# Searching crystals that contain oxygen for a target shear modulus

The question is which of 10 crystals that contain oxygen reaches a shear modulus of 61.0 GPa, within 3.0 GPa. I compute the candidates one by one with PBEsol in the unnamed plane-wave code. From earlier calculations, I already have the formation energy for every candidate:

```
candidate         formation energy (eV/atom)
Mg4Bi2O (I4/mmm)                      -0.891
GdGa3O6 (R3)                          -2.271
LiInW2O6 (Fm-3m)                      -1.855
SnSiO4 (Cmmm)                         -2.130
Ba2TaBiO6 (C2/m)                      -2.619
SrCaMg2O8 (P-1)                       -1.833
Zn2SnO4 (Pbam)                        -1.554
La3SnO (Pm-3m)                        -1.603
Na3Y2ScO6 (C2/m)                      -2.863
In4Te5O (Cm)                          -0.373
```

In earlier results for crystals that contain oxygen, the shear modulus mostly falls as the formation energy rises, so a higher formation energy points to a lower shear modulus. I picked candidates on that basis.

My first calculation is for LiInW2O6 and gives 95.4 GPa. The result is too high. I move to a higher formation energy and try Mg4Bi2O (-0.891 eV/atom), which gives 25.7 GPa. The last two results, joined by a straight line, suggest a formation energy of about -1.379 eV/atom. I take Zn2SnO4 (-1.554 eV/atom) as the nearest candidate left and get 60.3 GPa. This crystal meets the target of 61.0 GPa, which ends the search.